Search among crystals that contain indium for a given band gap

Question: which of 11 crystals that contain indium has a band gap of 0.441 eV, within 0.100 eV? The band gap is calculated with revPBE in FLEUR, one candidate at a time. All structures had been relaxed with PBEsol before these calculations. Known mean atomic mass of the candidates:

```
candidate   structure  mean atomic mass (u)
Sc3InN4          C2/m                  38.2
YSc2InN4          R3m                  43.7
ScGa2InO6          R3                  39.5
In2Sn            C2/m                 116.1
La3GaIn4       I4/mcm                 118.2
InNiCu           P3m1                  79.0
La3In4Ge       I4/mcm                 118.6
AlInAsP          P3m1                  61.9
In6AsP5          P3m1                  76.6
La2ScInO6       Fm-3m                  53.4
Al2Ga3InP6      P-4m2                  47.0
```

Earlier results for crystals that contain indium show that those with a higher mean atomic mass mostly have a smaller band gap. This guides the choice of candidates. First, La3In4Ge is calculated, giving 0.000 eV. Below target, so the next choice is In2Sn, with a lower mean atomic mass of 116.1 u. It yields 0.000 eV. Too low. Moving to a lower mean atomic mass, InNiCu (79.0 u) is calculated next and gives 0.000 eV. This is too low, so a crystal with a lower mean atomic mass is next: In6AsP5, with a mean atomic mass of 76.6 u. It gives 0.453 eV. With a deviation from 0.441 eV inside the tolerance, this crystal is the one sought.